At which biaxial strain in the (001) plane does HfTi3O8 (C2/m) reach a mean nearest-neighbour distance of 1.9811 Å, within 0.0020 Å? Runs with PBEsol in CP2K 2026.2 answer this. Runs are possible only at 0, +1.2, +2.4 and +3.6 %.

At 0 % the result is 1.9599 Å. As stretching a crystal usually moves its atoms apart, a value that is too low calls for a step toward +1.2 %. That run gives 1.9700 Å. The last two runs put the target at about +2.5 % on a straight line. The closest setting, +2.4 %, gives 1.9804 Å. Close enough to the target of 1.9811 Å. Search finished.